To find the biaxial strain in the (110) plane at which ZrHfPb2O6 (P4mm) has a density of 8.704 g/cm³ within 0.020 g/cm³, runs at several settings are calculated with SevenNet-l3i5+D3(BJ) in SevenNet. Calculations are available only at -1.6, -0.8, 0, +0.8 and +1.6 %.

The search begins at 0 %, which gives 8.895 g/cm³. The value found up to this point is too high. Stretching a crystal usually lowers its density, so the search moves to +0.8 %, where the result is 8.800 g/cm³.

The last two runs, joined by a straight line, point to about +1.61 %. The nearest setting on offer is +1.6 %. It gives 8.707 g/cm³. The target is reached within the tolerance, and the search finishes here.